### Target volume per atom of GeSn (R-3m) and the corresponding strain along [11-20] under uniaxial stress

Calculations with GFN1-xTB in tblite were used to find the strain along [11-20] under uniaxial stress at which GeSn (R-3m) attains a volume per atom of 28.52 Å³, within 0.01 Å³. No settings other than 0, +0.75, +1.5 and +2.25 % can be used in the calculations.

The search was begun at 0 %, where 28.39 Å³ was obtained. Because stretching a crystal usually gives it more volume, a value that is too low indicates on which side the next setting should lie. Accordingly, +1.5 % was tried, with a result of 28.52 Å³. The target of 28.52 Å³ was thus met within the tolerance, and no further runs were made.